At which strain along [001] under uniaxial stress does the uniaxial stress of Fe6PdPt (P4/mmm) come to -0.43 GPa, within 0.08 GPa? Calculations with PET-OMat-S, carried out in UPET, are used to answer this. A run may be performed at each of the settings -1.5, -0.75, +0.75 and +1.5 %, but at no other setting.

Starting at +1.5 %, the calculation gives 1.11 GPa. The current value is too high. It is known that more stretching needs more tensile stress, so the search continues with -0.75 %, which yields -0.17 GPa.

A straight line through the last two runs reaches the target at about -1.21 %. The nearest available setting is -1.5 %, which gives -0.42 GPa. This lies within the tolerance of the target value, and no further runs are needed.